### Matching a required electron affinity among films with (11-20) faces that contain phosphorus

Which of 14 films with (11-20) faces that contain phosphorus has an electron affinity of 3.78 eV, within 0.07 eV? The electron affinity is calculated with PBE in GPAW 26.7.0, one candidate at a time.

The band gap of each candidate is known from earlier calculations and is listed below.

| candidate | crystal structure | film | band gap (eV) |
|---|---|---|---|
| CaHfPN(11-20) | R3m | 7.0 Å | 0.9 |
| BaAl2P2(11-20) | P6_3/mmc | 4.0 Å | 0.9 |
| In4SbAsP2(11-20) | – | 9 Å, As at the surface | 0.8 |
| Al5B5As8P2(11-20) | – | 9 Å, P at the surface | 0.4 |
| B2SbP(11-20) | P3m1 | 3.5 Å | 0.8 |
| Al3As2P(11-20) | P3m1 | 6.0 Å | 0.4 |
| Lu2Sc2BiSb2P(11-20) | – | 9 Å, P at the surface | 0.2 |
| CaCd2P2(11-20) | P-3m1 | 6.5 Å | 0.5 |
| Al2AsP(11-20) | P3m1 | 11.9 Å | 1.6 |
| CdSnBiP(11-20) | R3m | 4.5 Å | 0.8 |
| In2AsP(11-20) | P3m1 | 4.3 Å | 1.9 |
| AlInSbP(11-20) | R3m | 6.5 Å | 0.4 |
| In2PN(11-20) | P3m1 | 7.8 Å | 0.6 |
| In3Sb2P(11-20) | P3m1 | 9.1 Å | 0.8 |

Among films with (11-20) faces that contain phosphorus, a larger band gap has mostly gone with a smaller electron affinity in earlier results, and the search uses this as a guide.

The first candidate is Al3As2P(11-20), with an electron affinity of 5.06 eV. The result is too high. A crystal with a larger band gap follows, Al2AsP(11-20) at 1.6 eV, and gives 3.87 eV. The last two results, joined by a straight line, call for a band gap near 1.7 eV. Among those left, In2AsP(11-20) (1.9 eV) is closest. It gives 3.53 eV. No untried candidate has a band gap between 1.6 eV and 1.9 eV, the range in which the results and the search rule place the wanted crystal. The search therefore stops without a find. Of the crystals computed, Al2AsP(11-20) came closest, at 3.87 eV.